Dependence of the band gap of InAgSe2 (I-42d) on thickness of a film with (110) faces

Calculations with PBE in VASP are used to find the thickness of a film with (110) faces at which InAgSe2 (I-42d) has a band gap of 1.8 eV, within 0.1 eV. No settings other than 4.4, 6.6, 8.8 and 10.9 Å can be used for runs.

A value of 1.3 eV results from the initial run at 6.6 Å. This is too low, and one run does not show which way to go, so a second run is made at 10.9 Å. It gives 0.9 eV. The change moved away from the target. The next run is therefore made on the other side, at 4.4 Å, giving 1.8 eV. The tolerance is met, and the search is concluded after three runs.